**Locating a target formation energy within crystals of space group Pmmn**

The formation energy of 10 crystals of space group Pmmn is computed candidate by candidate at the PET-OMat-S level in UPET until a value of −1.3977 eV/atom within 0.0500 eV/atom is obtained.

The mean nearest-neighbour distance of each candidate, as known from earlier calculations, is listed in the following table.

| candidate | mean nearest-neighbour distance (Å) |
|---|---|
| ZrVN2 | 2.141 |
| HfNbN2 | 2.241 |
| ScAlN2 | 2.085 |
| ScInN2 | 2.264 |
| CoNiSi4 | 2.311 |
| CuPt | 2.597 |
| Zr2SiC | 2.374 |
| Ag2PdSn | 2.846 |
| ScGaN2 | 2.154 |
| GaPt2Bi | 2.644 |

Candidates are selected on the basis that, for crystals of space group Pmmn, earlier results mostly link a larger mean nearest-neighbour distance with a higher formation energy. The search begins with GaPt2Bi, for which a formation energy of −0.4345 eV/atom is calculated. As the result is too high, ScGaN2 is calculated next, its mean nearest-neighbour distance of 2.154 Å being smaller. It yields −0.9749 eV/atom. The value exceeds the target, so a candidate with a smaller mean nearest-neighbour distance is chosen. For ScAlN2 (2.085 Å), −1.5363 eV/atom is obtained. A straight line through the last two results places the target at a mean nearest-neighbour distance of about 2.102 Å. Of the remaining candidates, ZrVN2 (2.141 Å) lies closest and gives −1.3511 eV/atom. The target of −1.3977 eV/atom is thus met by this crystal, and no further candidates were examined.